A sequence of runs with PBE in CP2K is carried out to identify the biaxial strain in the (100) plane at which the minimum direct gap of Zr2HfTiO8 (Pm) equals 3.124 eV within 0.005 eV. The geometries used here had been obtained beforehand by relaxation with PBEsol. The settings considered here are restricted to -2.25, -1.5, -0.75 and 0 %.

An initial run is made at 0 % and results in 3.060 eV. The first calculation used the setting at one end of the range and gave a value below the target. The search was accordingly restricted to the remaining side, where -0.75 % yielded 3.092 eV. A straight line through the last two runs reaches the target at about -1.50 %. The nearest available setting, -1.5 %, gives 3.124 eV. This lies within the tolerance, and the search was concluded after three runs.